The aim is the biaxial strain in the (001) plane at which YGe3 (Cmcm) has a volume per atom of 19.782 Å³, to within 0.040 Å³. Calculations use PBEsol in the unnamed plane-wave code. Only the settings -3, -2, -1 and 0 % are available for calculation, and no values in between can be run.

First, −2 %: the run gives 19.527 Å³. It is known that stretching a crystal usually gives it more volume. Because the current value is too low, the next run used −1 % and obtained 19.773 Å³. This is within the tolerance. The search is complete after two runs.